We're searching for the number of layers that gives WS2 (P6_3/mmc) an electron affinity of 4.07 eV, plus or minus 0.02 eV, by running LDA in PySCF 2.15.1 at several settings. One thing to keep in mind: the structures were relaxed beforehand with a different method, rev-vdW-DF2. Runs exist for 1, 2, 3 and 5 layers. Those are the only settings we can pick from.

Starting at 2 layers, the result is 4.27 eV.

We're above the target, and from one run we can't see which way to go. The next run, at 3 layers, gives 4.36 eV.

We moved away from the target, so the next run is on the other side, at 1 layer, giving 4.06 eV.

That meets the target of 4.07 eV within the tolerance. The search took three runs in total.